Our target is a volume per atom of 30.93 Å³ for GeSn2Te4 (C2/m), with a tolerance of 0.30 Å³. The setting we vary is the share of Te replaced by Se, and each run uses HISS+SOC in the unnamed code. The available settings are 0, 25, 50 and 100 %. Calculations at any other setting cannot be requested.

At 50 %, the first calculation gives 27.79 Å³.

The result lies below the target. A second run at 100 % is needed to find the direction, and it gives 25.60 Å³.

The direction was wrong, so we go to the other side, to 0 %, and obtain 30.91 Å³.

Since this is close enough to 30.93 Å³, within the tolerance, no further runs are needed. The search took three runs in total.